**Candidate search by lattice parameter c across crystals of space group Pbcn**

Question: which of 12 crystals of space group Pbcn has a lattice parameter c of 5.1006 Å, within 0.0400 Å? The lattice parameter c is calculated for one candidate at a time with PBE in VASP.

Known values of mean atomic mass for all candidates are given in the following table.

```
candidate  mean atomic mass (u)
Nb2C                       65.9
SnO2                       50.2
Al2O3                      20.4
TaAlO4                     45.3
ZrO2                       41.1
Mo2C                       68.0
La2O3                      65.2
Y2O3                       45.2
MgF2                       20.8
MgH2                        8.8
CdF2                       50.1
Ga2O3                      37.5
```

Earlier results for crystals of space group Pbcn show that those with a higher mean atomic mass mostly have a larger lattice parameter c. This guides the choice of candidates. Run 1: Y2O3, with 5.9027 Å. Too high. Moving to a lower mean atomic mass, the next candidate is MgH2 (8.8 u), which gives 4.9191 Å. A straight line through the last two results puts the target at a mean atomic mass of about 15.5 u. Of the remaining candidates, Al2O3 comes nearest (20.4 u), and it gives 4.9857 Å. From the last two results, a linear estimate calls for a mean atomic mass of roughly 40.4 u. Next is ZrO2, with 41.1 u, returning 5.2748 Å. Next, Ga2O3, picked for its lower mean atomic mass of 37.5 u because the last value was too high. It returns 5.1915 Å. That is too high, so a crystal with a lower mean atomic mass is next: MgF2, with a mean atomic mass of 20.8 u. It gives 5.1094 Å. Since this crystal fits, the search stops after six runs.